Pressure required for a target lattice parameter c in MgHgTe2 (I-42d)

Calculations with PET-OMAD-S, carried out in UPET, were used to determine the pressure at which the lattice parameter c of MgHgTe2 (I-42d) equals 12.93 Å within 0.01 Å. The search is restricted to the computed settings, namely 0, 1, 2 and 3 GPa.

The first run, at 0 GPa, gives 13.05 Å. As pressure usually shortens the lattice parameters, and the value obtained so far was too high, the search continued with 1 GPa. The result was 12.97 Å. Continuing in the same direction, the calculation at 2 GPa gives 12.93 Å. This meets the target: at 2 GPa, the value is 12.93 Å.